The aim is to find the pressure at which the minimum direct gap of AgCl (rock salt) reaches 3.23 eV, within 0.01 eV. Calculations with PBE in Elk are used to answer this. The crystal structures were relaxed beforehand with a different method, r2SCAN. Calculations are available only at the settings 0, 1, 2 and 4 GPa.

The first run, at 1 GPa, gives 3.06 eV.

The first result falls short of the target. To learn which way the value changes, a second run is made at 4 GPa, and it yields 3.23 eV. That result is within the tolerance, and the search is complete after two runs.